We seek a crystal with a minimum direct gap of 0.53 eV, within 0.10 eV, among 13 crystals that contain titanium. Each candidate is calculated in turn with r2SCAN+rVV10, using VASP.

The starting point is the volume per atom of each candidate, taken from earlier calculations. The table lists them.

```
candidate,structure,volume per atom (Å³)
HfTiPb2O6,P4/mmm,12.953
Y2Ti2O7,Fd-3m,11.655
TiSn3SeS7,P3m1,22.679
TiSn2S6,P-31m,22.119
Ba2TiPbO6,P4/mmm,14.094
TiSiC2,P-4m2,11.697
HfTiSe2S2,Cm,22.314
ZrTiO4,I-4m2,12.838
ZrTiGe2O8,I-4m2,11.217
MgTiGe2O5,P3m1,13.985
TiSiO4,F-43m,20.470
ZrTiPb2O6,Fm-3m,13.062
BaSrTi2O6,P4mm,12.313
```

In crystals that contain titanium, the minimum direct gap and the volume per atom have mostly varied in opposite directions in earlier results. The search relies on this tendency when choosing candidates. TiSiO4 is calculated first. The result is 4.79 eV. Too high a value calls for a larger volume per atom. The candidate TiSn3SeS7, with 22.679 Å³, is calculated next and gives 0.41 eV. The last two results define a straight line that meets the target at a volume per atom near 22.618 Å³. The candidate HfTiSe2S2, with 22.314 Å³, comes closest. The calculation gives 0.37 eV. With HfTiSe2S2, the value moved away from the target instead of toward it. The volume per atom does not account for everything. The search is continued. Since the result is too low, a candidate with a smaller volume per atom is chosen. TiSn2S6 has a volume per atom of 22.119 Å³ and gives 0.56 eV. This crystal meets the target of 0.53 eV within the tolerance. Four runs were needed in total.